**The share of Li replaced by Na at which LiCl (rock salt) reaches a chosen Young's modulus**

We look for the share of Li replaced by Na that brings the Young's modulus of LiCl (rock salt) to 58.15 GPa, allowing a deviation of 1.00 GPa. The runs are PBEsol calculations carried out in Quantum ESPRESSO. Here the available settings are 0, 25, 50, 75 and 100 %, and results exist for no others.

At 75 %, the first run gives a value of 41.31 GPa. The value is below the target, but one run alone does not show the direction, so we try 50 % next and obtain 45.33 GPa. Since the last step helped without reaching the target, we continue in the same direction to 25 %. The result is 51.02 GPa. The direction was right, but the step was too small. Going on to 0 % yields 58.09 GPa. This meets the target of 58.15 GPa within the tolerance, which ends the search.